The question is at which strain along [11-20] under uniaxial stress the mean nearest-neighbour distance of Hf3CrMo2N6 (P3m1) equals 2.1809 Å, to within 0.0001 Å. It is answered by PBEsol calculations carried out in the unnamed plane-wave code. Runs are available only at the following settings: -2, -1, 0, +1 and +2 %.

Run 1, at 0 %: 2.1803 Å. Because stretching a crystal usually moves its atoms apart, and the value obtained so far is too low, the search moves to +2 %. This run gives 2.1812 Å.

Assuming a linear dependence between the last two runs gives +1.3 %. The closest setting available, +1 %, yields 2.1809 Å. The search is terminated: the tolerance is satisfied after three runs.